Calculations with PBEsol in VASP 6.6.1, carried out for one candidate at a time, are used to find which of 9 crystals of space group R3m that contain sulfur has a density of 4.5 g/cm³ within 0.1 g/cm³. Already known for all candidates is the mean atomic mass, shown in the table below.

| candidate | mean atomic mass (u) |
|---|---|
| MgCd4SeS4 | 68.12 |
| CdHgS2 | 94.28 |
| NaBiSeS | 85.75 |
| LiBS2 | 20.47 |
| BaTiS3 | 56.28 |
| NaBS2 | 24.48 |
| KBS2 | 28.51 |
| K4TaNb3S12 | 50.04 |
| ZnAl4As4S | 50.51 |

Earlier results for crystals of space group R3m that contain sulfur show that those with a higher mean atomic mass mostly have a higher density. This trend guides the choice of candidates.

The initial calculation, for LiBS2, yields 2.3 g/cm³. This is too low, so a crystal with a higher mean atomic mass is taken next: BaTiS3, whose mean atomic mass is 56.28 u. It gives 4.3 g/cm³. A linear estimate from the last two results puts the target near a mean atomic mass of 59.86 u. The nearest remaining candidate is MgCd4SeS4, at 68.12 u, which yields 4.5 g/cm³. The result matches the target of 4.5 g/cm³ within the tolerance, so this is the crystal that was looked for.